# The biaxial strain in the (010) plane at which NiPtIr2Si4 (Amm2) attains a given density of states near the Fermi level

The question is at which biaxial strain in the (010) plane the density of states near the Fermi level of NiPtIr2Si4 (Amm2) reaches 0.396 states/eV per atom, within 0.003 states/eV per atom. Calculations with PBEsol in VASP answer it. No settings other than -3.6, -2.4, -1.2 and 0 % were accessible to the calculations.

The first run, at -2.4 %, gives 0.388 states/eV per atom. This is too low, and a single run does not show which way to go, so a second run is made at -1.2 %. It gives 0.314 states/eV per atom.

The last step led away from the target, and the run at -3.6 %, on the other side, yields 0.396 states/eV per atom. This is close enough to the target, and three runs suffice.